Using PBEsol in VASP 6.6.1, we go through 15 crystals that contain magnesium one by one, looking for a density of 3.963 g/cm³ within 0.100 g/cm³. The table below lists the mean atomic mass of each candidate, which is already known.

```
candidate                  mean atomic mass (u)
LaMgGa (P-6m2)                             77.6
Mg2HgTe2Se (P3m1)                          97.2
Mg3PN (Pm-3m)                              23.6
LuMg6Sc (P-6m2)                            45.7
CsMgI3 (P6_3/mmc)                         107.6
MgAuF3 (cubic perovskite)                  55.7
MgSc2SnO6 (P-6m2)                          32.9
MgAs2P2 (P2_1/c)                           47.2
MgAl7 (R-3m)                               26.6
Mg4TeSeS2 (P-4m2)                          46.0
Mg4HfTiSe8 (P222_1)                        68.2
MgZnSe2 (P6_3mc)                           61.9
MgZnCdO3 (C2/m)                            41.7
Mg3Pd (Cu3Au type)                         44.8
MgZn3CdS5 (R3m)                            49.3
```

Past results for crystals that contain magnesium point the way: a higher mean atomic mass has mostly come with a higher density, and the choice follows from that. The search begins with MgAl7. Its density is 2.626 g/cm³. That is too low, so a crystal with a higher mean atomic mass is next: MgZn3CdS5, whose mean atomic mass is 49.3 u. It gives 3.910 g/cm³. This crystal meets the requirement, which finishes the search after two runs.